Here the search runs over 15 crystals that contain magnesium. The aim is a density of 4.43 g/cm³, within 0.09 g/cm³, and each candidate is calculated separately with rigid-ion Morse in LAMMPS. The mean atomic mass is already known for all candidates. It is listed in the following table.

```
candidate            mean atomic mass (u)
MgZnGeO4 (C2/m)                      32.3
MgZn2O3 (C2/m)                       33.8
MgCr4NiO8 (F-43m)                    29.9
SrMgO2 (P4/mmm)                      36.0
Mg3ZnO4 (C2/m)                       25.3
MgZn3Ge2O8 (R-3m)                    35.3
MgZn6O7 (Cm)                         37.8
Mg2Zn3O5 (R3m)                       32.5
Mg2SiO4 (I4/mmm)                     20.1
Mg3Zn4O7 (Cm)                        31.9
Mg4ZrSnO8 (P2/m)                     31.1
Mg3ZnSi2Sn2O12 (R3)                  31.2
Mg5ZnO6 (C2/m)                       23.6
MgFe4NiO8 (R3m)                      31.0
Mg2ScAl3O8 (R-3m)                    21.6
```

For crystals that contain magnesium, previous results indicate that the mean atomic mass and the density tend to rise together, those with a higher mean atomic mass mostly having a higher density. We use this to pick candidates.

The search starts with MgZn2O3. Its density is 6.10 g/cm³. To bring the value down, we move to a lower mean atomic mass and take Mg2SiO4, at 20.1 u. The calculation gives 3.49 g/cm³. A straight line through the last two results puts the target at a mean atomic mass of about 25.0 u. Of the remaining candidates, Mg3ZnO4 comes nearest, at 25.3 u, and it gives 4.46 g/cm³. The calculation for Mg3ZnO4 gives 4.46 g/cm³, which meets the target. In all, three runs were needed.